## Adjusting thickness of a film with (001) faces to reach a target minimum direct gap in LuN (rock salt)

The aim is to find the thickness of a film with (001) faces at which the minimum direct gap of LuN (rock salt) reaches 0.31 eV, within 0.01 eV, using PBE calculations in VASP. For now, the runs are limited to the settings 7.1, 9.5, 11.9 and 14.3 Å.

Starting at 11.9 Å, the calculation gives 0.25 eV.
As the value is below the target and the direction is not yet known, a run at 9.5 Å follows. The result is 0.31 eV.
That is close enough to 0.31 eV, and the search stops after two runs.